**Searching crystals that contain aluminium for a chosen estimated Vickers hardness**

Which of 8 crystals that contain aluminium has an estimated Vickers hardness of 6.14 GPa, within 0.07 GPa? We calculate the estimated Vickers hardness with r2SCAN+D3(BJ) in VASP, one candidate at a time.

Earlier calculations give the formation energy of each candidate:

| candidate | formation energy (eV/atom) |
|---|---|
| AlSb (zinc blende) | −0.22 |
| Al4Sb3P (P-43m) | −0.29 |
| Al3GaSb2P2 (P-4m2) | −0.40 |
| Al4PN3 (P-43m) | −1.17 |
| Al4As3P (P-43m) | −0.63 |
| Al4Sb3As (P-43m) | −0.29 |
| Al4SbAs3 (P-43m) | −0.47 |
| Al2SbAs (P-4m2) | −0.37 |

The choice follows a trend seen in earlier results for crystals that contain aluminium. Those with a higher formation energy mostly have a lower estimated Vickers hardness.

The first candidate is Al4PN3. It gives 14.50 GPa. That is too high, so we turn to a crystal with a higher formation energy: Al2SbAs, with −0.37 eV/atom. It gives 5.76 GPa. A straight line through the last two results puts the target at a formation energy of about −0.40 eV/atom. Of the candidates left, Al3GaSb2P2 comes nearest (−0.40 eV/atom), and it gives 6.16 GPa. The result lies within the tolerance of the target, which makes this the crystal we seek.